# Zn2PH (P-6m2): finding the pressure that gives the wanted mean nearest-neighbour distance

The task: find the pressure at which Zn2PH (P-6m2) has a mean nearest-neighbour distance of 2.268 Å, within 0.003 Å. We use PBEsol in VASP for each run. Only a fixed set of settings can be run: 0, 2, 4 and 6 GPa.

The first run, at 0 GPa, gives 2.289 Å. The last value was too high. Since pressure usually brings the atoms closer together, the right move is toward 4 GPa. The result there is 2.249 Å. A straight line through the last two points meets the target at roughly 2.1 GPa. So we try 2 GPa next. The result is 2.268 Å. The search ends here, after three runs, since this result meets the target within the tolerance.